This entry records a search among 12 crystals of space group P4mm that contain oxygen for one with a maximum zone-centre phonon frequency without LO shift of 676 cm⁻¹, to within 10 cm⁻¹. Candidates are calculated one after another using PBE in VASP 6.6.1. The candidates and their mean nearest-neighbour distance, as obtained in earlier calculations, are as follows.

```
candidate  mean nearest-neighbour distance (Å)
TiGeO3                                    1.92
CaTiO3                                    1.96
KNbSO2                                    2.21
NaTi2BiO6                                 1.96
Sr2ZrHfO6                                 2.20
Ba2TiPbO6                                 2.16
Ca2ZrHfO6                                 2.10
Mg2HfTiO6                                 1.93
MgTiO3                                    1.89
RbNbO3                                    2.10
SrTiO3                                    2.08
WMoO6                                     1.82
```

The choice is guided by a trend seen in earlier results for crystals of space group P4mm that contain oxygen: where the mean nearest-neighbour distance is larger, the maximum zone-centre phonon frequency without LO shift is mostly lower.

The search began with WMoO6. Its maximum zone-centre phonon frequency without LO shift came out as 985 cm⁻¹. Too high. Following the rule of thumb, Ca2ZrHfO6 was chosen next for its larger mean nearest-neighbour distance of 2.10 Å, and it gave 808 cm⁻¹. The result exceeds the target. The next candidate is therefore KNbSO2, whose mean nearest-neighbour distance is larger at 2.21 Å. Its result was 483 cm⁻¹. The straight line through the two latest results met the target at a mean nearest-neighbour distance of about 2.14 Å, and Ba2TiPbO6, at 2.16 Å, was the nearest candidate left. It gave 680 cm⁻¹. The result matches the target of 676 cm⁻¹, so this is the crystal that was looked for. The search took four runs.